## Finding the strain along [100] under uniaxial stress that gives SiO2 (C222_1) a chosen minimum direct gap

Let me now determine at which strain along [100] under uniaxial stress the minimum direct gap of SiO2 (C222_1) equals 5.563 eV to within 0.005 eV. I calculate it with PBE, running VASP 6.6.1. My calculations are limited to the following settings: -2.4, -1.2, 0, +1.2 and +2.4 %.

My first calculation is at +1.2 %. It gives 5.515 eV. That is too low, and a single run does not tell me which way to go, so I try +2.4 % next. This gives 5.476 eV. From a straight line through the two latest points I estimate about -0.3 %. So I run at 0 %, the nearest setting available, and find 5.541 eV. A straight line through the last two runs reaches the target at about -0.8 %. The nearest setting available is -1.2 %, which gives 5.561 eV. That meets the target 5.563 eV within the tolerance, and I stop.